The task: find the biaxial strain in the (001) plane that gives Zr3HfO8 (I-42m) a density of 6.905 g/cm³, within 0.010 g/cm³. We use PBE in Quantum ESPRESSO. Only the settings 0, +0.75, +1.5 and +2.25 % are available for a run, and the search stays within them.

Starting at +2.25 %, we find 6.737 g/cm³.

At this point the value is too low. The next run uses +0.75 %, because stretching a crystal usually lowers its density, and it gives 6.903 g/cm³. The search ends here, since the result matches 6.905 g/cm³ within the tolerance.